Tuning the mean nearest-neighbour distance of W4Te7Se (P3m1) through the biaxial strain in the (0001) plane

The question was which biaxial strain in the (0001) plane brings the mean nearest-neighbour distance of W4Te7Se (P3m1) to 2.7008 Å, give or take 0.0010 Å. I answered it with rev-vdW-DF2 runs in VASP. The calculations can only be done at -2, -1, 0, +1 and +2 %, so those are the values to pick from.

The first run, at 0 %, gave 2.7071 Å. The value so far is too high. We know that stretching a crystal usually moves its atoms apart. So I tried -2 % next. It gives 2.6961 Å. A linear estimate from the last two runs puts the target near -1.1 %. I used -1 %, the closest setting available. The result was 2.7014 Å. This lies within the tolerance of the target. The search took three runs.

For reference, this is the full list of runs in the order they were done.

```json
[
  {"strain (%)": 0, "mean nearest-neighbour distance (Å)": 2.7071},
  {"strain (%)": -2, "mean nearest-neighbour distance (Å)": 2.6961},
  {"strain (%)": -1, "mean nearest-neighbour distance (Å)": 2.7014}
]
```